### Finding the biaxial strain in the (001) plane at which SnO (P4/nmm) reaches a target maximum zone-centre phonon frequency without LO shift

The task is to find the biaxial strain in the (001) plane at which SnO (P4/nmm) has a maximum zone-centre phonon frequency without LO shift of 451 cm⁻¹, to within 2 cm⁻¹. Each run uses PBE+D3(BJ) in the unnamed plane-wave code. Runs can only be done at -2.25, -1.5, -0.75 and 0 %. Nothing in between is available.

The search begins at -2.25 %, with a result of 488 cm⁻¹. With the first run at an extreme setting giving too high a value, there was only one way to go, and -1.5 % was run next, giving 476 cm⁻¹.

A straight line through the last two runs reaches the target at about +0.06 %. The nearest available setting is 0 %, which gives 450 cm⁻¹. The target of 451 cm⁻¹ is met within the tolerance, and the search finishes after three runs.